This memo records a search for the biaxial strain in the (001) plane at which Nb2AlCu (Pmmm) has a density of 7.43 g/cm³, within 0.01 g/cm³, using PET-MAD-S 1.6 in UPET. Runs are available only at the following settings: -1, 0, +1 and +2 %.

The search starts at 0 %, which gives 7.36 g/cm³.

Status: too low. Because stretching a crystal usually lowers its density, the search moves to −1 %, which yields 7.43 g/cm³. The result meets the target of 7.43 g/cm³ within tolerance. The search ends after two runs.